Among 12 crystals of space group P-43m that contain silicon, one with a formation energy of −0.3406 eV/atom, within 0.0200 eV/atom, was sought by calculating candidates in sequence with the unnamed plane-wave code and r2SCAN. Earlier calculations give the volume per atom for every candidate, as shown below.

```
candidate       volume per atom (Å³)
Si4Ge3Sn                      22.749
SiGe4Pb3                      28.858
Si3Sn5                        29.114
SiSn3C4                       14.424
Mn4Al4CoNi3Si4                11.007
Si3As4                        21.600
Si3Ge4Sn                      22.991
Si7Ge                         20.442
Mn4Al4Co3NiSi4                10.928
Si5Sn3                        25.259
Pt4Si3Ge5                     17.334
Si3SnC4                       11.587
```

Earlier results show a tendency among crystals of space group P-43m that contain silicon: a larger volume per atom mostly goes with a higher formation energy. This served as a guide for the choice.

1. I began with Si3Sn5, which gave 0.1406 eV/atom.
2. As the result was above the target, the next candidate needed a smaller volume per atom. Pt4Si3Ge5, with 17.334 Å³, gave −0.3053 eV/atom.
3. A straight line through the last two results put the target at a volume per atom of about 16.401 Å³. Of the remaining candidates, SiSn3C4 came nearest (14.424 Å³) and gave 0.5037 eV/atom.
4. Contrary to the rule, SiSn3C4 took the value further from the target, which shows that the volume per atom alone does not decide. To bring the value down, I chose Mn4Al4Co3NiSi4, whose volume per atom is smaller at 10.928 Å³. Its result was −0.3340 eV/atom.

With this result inside the tolerance, this crystal is the one sought, found after four runs.